The aim is a band gap of 3.97 eV (within 0.05 eV) among 8 crystals of space group P4/nmm that contain fluorine. rev-vdW-DF2 calculations in Quantum ESPRESSO treat one candidate at a time. The table below lists the volume per atom of each candidate, known from earlier calculations.

```
candidate	volume per atom (Å³)
BaPbF4	17.69
BaSnF4	17.53
CaPbF4	15.73
SrPbF4	16.46
TlF	21.63
BaGeF4	16.01
PbBrF	22.28
SnPbF4	16.41
```

For crystals of space group P4/nmm that contain fluorine, earlier results show that a larger volume per atom mostly goes with a smaller band gap. This trend guides the choice of the next candidate.

First in line is SnPbF4, with a band gap of 3.42 eV. Since the value is too low, CaPbF4 is tried next, having a smaller volume per atom of 15.73 Å³. It yields 4.17 eV. From a straight line through the two latest points, the target lies near a volume per atom of 15.91 Å³. We calculate BaGeF4, at 16.01 Å³, and obtain 4.00 eV. The result matches the target of 3.97 eV, so this crystal is the one sought.